Which crystal to pick among crystals of space group R-3c that contain selenium for a target band gap

Among 8 crystals of space group R-3c that contain selenium, the task is to find one with a band gap of 0.15 eV, within 0.03 eV. Candidates were run with PBEsol in Quantum ESPRESSO 7.5, one by one. The table lists the volume per atom of the candidates, as obtained in earlier calculations.

| candidate | volume per atom (Å³) |
|---|---|
| ScBSe3 | 21.74 |
| LiBiSe3 | 23.94 |
| Al2Se3 | 20.36 |
| NaSe3N | 25.78 |
| Ca4PdSe6 | 23.70 |
| LaAlSe3 | 23.28 |
| AlGaSe3 | 21.45 |
| AlInSe3 | 22.50 |

Within crystals of space group R-3c that contain selenium, the volume per atom and the band gap have mostly moved in opposite directions in earlier results: a larger volume per atom, a smaller band gap. That helps decide where to look.

First in line is LaAlSe3. Its band gap is 0.62 eV. Above the target, so the search turns to a larger volume per atom. For NaSe3N, with a volume per atom of 25.78 Å³, the result is 0.00 eV. Since the value is too low, the next candidate should have a smaller volume per atom. That is LiBiSe3, at 23.94 Å³, and it yields 0.00 eV. Too low, so we looked for a smaller volume per atom. The choice is Ca4PdSe6, whose volume per atom is 23.70 Å³, and the result is 0.15 eV. This crystal is the one we were looking for, so the search stops here.